At which share of Al replaced by Ga does the mean nearest-neighbour distance of LiAlS2 (P-4m2) come to 2.3112 Å, give or take 0.0020 Å? We answer this with PBE+D3(BJ) runs in VASP. The available settings are limited to 0, 33.3, 66.7 and 100 %, and the answer must be sought among these.

The first run, at 66.7 %, gives 2.3253 Å. Too high so far. To see which direction helps, a second run at 33.3 %: 2.3155 Å. The last step helped but didn't reach the target. Next, 0 %, with 2.3110 Å. This falls within the tolerance of the target, and the search ends after three runs. If we interpolate between the runs, the exact value of 2.3112 Å falls at about 1.5 %.